We searched among 13 crystals of space group Cmmm that contain tin for one with a bulk modulus of 169 GPa, within 7 GPa, calculating the bulk modulus with PBEsol in the unnamed code for one candidate at a time. Values of the mean nearest-neighbour distance for all candidates are available from earlier calculations and are listed below.

<table>
<tr><th>candidate</th><th>mean nearest-neighbour distance (Å)</th></tr>
<tr><td>SnPb5Se2S4</td><td>2.93</td></tr>
<tr><td>VSnO4</td><td>1.94</td></tr>
<tr><td>Sr2Ca4GeSnO2</td><td>2.60</td></tr>
<tr><td>Co2IrSn3</td><td>2.62</td></tr>
<tr><td>GeSnO4</td><td>1.93</td></tr>
<tr><td>SnPb3S4</td><td>2.91</td></tr>
<tr><td>MoSnO4</td><td>2.03</td></tr>
<tr><td>CoIr2Sn3</td><td>2.65</td></tr>
<tr><td>SnPb3Se4</td><td>3.01</td></tr>
<tr><td>HfSiSn2O8</td><td>1.92</td></tr>
<tr><td>SiSn2PbO8</td><td>1.93</td></tr>
<tr><td>SnSiO4</td><td>1.84</td></tr>
<tr><td>V5Sn</td><td>2.53</td></tr>
</table>

The choice of candidates was guided by earlier results for crystals of space group Cmmm that contain tin, in which a larger mean nearest-neighbour distance mostly goes together with a lower bulk modulus.

1. The search started with SnSiO4, whose bulk modulus comes out as 242 GPa.
2. As the value lies above the target, the search continued with V5Sn, which has a larger mean nearest-neighbour distance of 2.53 Å and gives 182 GPa.
3. A straight line through the last two results puts the target at a mean nearest-neighbour distance of about 2.68 Å. Of the candidates left, CoIr2Sn3 comes nearest, with 2.65 Å. It gives 165 GPa.

With agreement within the tolerance, this crystal is the one sought, found after three runs.